# Matching a wanted elastic constant C12 within crystals of space group P3m1

Among 9 crystals of space group P3m1, one with an elastic constant C12 of 30.6 GPa, within 0.7 GPa, is sought. Candidates are calculated one at a time with SevenNet-0+D3(BJ) in SevenNet 0.13.0.

For each candidate, the formation energy from earlier calculations is as follows.

| candidate | formation energy (eV/atom) |
|---|---|
| GaTlSeS | -0.4008 |
| MgZnCd2S4 | -0.9119 |
| Ga2Tl2TeSe3 | -0.2736 |
| CaZnCdTe3 | -0.6569 |
| In2TeSe | -0.3687 |
| Mg2Cd2TeSe3 | -0.8027 |
| Ga6In2Se5S3 | -0.5867 |
| GaIn3Se3S | -0.5290 |
| TiSnS4 | -0.9460 |

For crystals of space group P3m1, earlier results link a higher formation energy mostly to a lower elastic constant C12. The search uses this to choose candidates. The first candidate is Ga6In2Se5S3, with an elastic constant C12 of 29.8 GPa. Too low. Next is CaZnCdTe3, whose formation energy is lower at -0.6569 eV/atom, giving 30.4 GPa. The result is within the tolerance, and this crystal is the one sought.